# Candidate selection for a required effective electron mass among crystals of three elements

The task is to find which of 12 crystals of three elements has an effective electron mass of 0.14 mₑ, to within 0.03 mₑ. The effective electron mass is calculated for one candidate at a time with PBE in SIESTA. The crystal structures were relaxed beforehand with PBEsol. For each candidate, the minimum direct gap from previous calculations is tabulated below.

| candidate | minimum direct gap (eV) |
|---|---|
| YAlN2 (P-6m2) | 0.45 |
| Al6AsP5 (Pm) | 1.45 |
| VInC2 (P6_3mc) | 1.34 |
| AlInO3 (R3) | 2.61 |
| Hg3PbS4 (R3m) | 0.53 |
| SiCO4 (C222_1) | 6.49 |
| ScInN2 (Cm) | 1.47 |
| ZrSi5Ge6 (C2) | 0.52 |
| ZrHfO4 (R-3m) | 3.67 |
| GeSnO4 (C2/m) | 2.18 |
| Sc2SO2 (P6_3/mmc) | 2.78 |
| Zn3Ga2O6 (R3m) | 1.18 |

Earlier results for crystals of three elements show that those with a larger minimum direct gap mostly have a larger effective electron mass. This guides the choice of candidates. The first calculation, for Sc2SO2, yields 0.80 mₑ. Since the value is too high, the search moves to a smaller minimum direct gap and takes ZrSi5Ge6 (0.52 eV), which yields 0.43 mₑ. Being too high, this points towards a smaller minimum direct gap. The candidate YAlN2, with a minimum direct gap of 0.45 eV, gives 0.14 mₑ. The result lies within tolerance of the target of 0.14 mₑ, so the search closes with this crystal.